Among 10 crystals that contain strontium, one with a mean nearest-neighbour distance of 3.17 Å, within 0.04 Å, was searched for by calculating candidates one by one with PET-OMat-S in UPET.

Known values of the mean atomic mass for all candidates are given in the following table.

| candidate | mean atomic mass (u) |
|---|---|
| SrLiAlIn2P4 (P-42m) | 52.8 |
| SrVN2 (P2_1/c) | 41.6 |
| Ba3SrMn4O12 (P-3m1) | 45.6 |
| Ba3Sr3Pb2S2 (P-4m2) | 115.3 |
| SrAg2Ge2 (I4/mmm) | 89.7 |
| SrTiGa4 (P6/mmm) | 69.1 |
| Sr2TiBiO6 (Fm-3m) | 52.8 |
| SrCu2Ge2 (I4/mmm) | 72.0 |
| BaSrMg4Sb4 (P2/m) | 80.9 |
| SrBr2 (fluorite) | 82.5 |

Among crystals that contain strontium, a higher mean atomic mass has mostly gone with a larger mean nearest-neighbour distance in earlier results. The search was guided by this relation.

The first candidate, SrCu2Ge2, gives a mean nearest-neighbour distance of 2.65 Å.

Being too low, the value calls for a higher mean atomic mass. For SrAg2Ge2, with 89.7 u, the result is 2.76 Å.

The result falls short of the target. Moving to a higher mean atomic mass, we calculated Ba3Sr3Pb2S2 (115.3 u) and obtained 3.17 Å.

Since its value matches the target of 3.17 Å within the tolerance, this crystal is the one that was looked for.